Runs in VASP with HSE06 are used to find the thickness of a film with (110) faces at which the minimum direct gap of CaH2 (fluorite) comes to 1.438 eV, to within 0.060 eV. Crystal structures were relaxed with PBEsol before these calculations. Runs are possible only at 5.7, 11.4, 17.1 and 22.8 Å.

At 11.4 Å, the first calculation gives 1.748 eV. That is too high, and one run does not show which way to go. A second run at 17.1 Å gives 1.442 eV. This is close enough, and the search ends.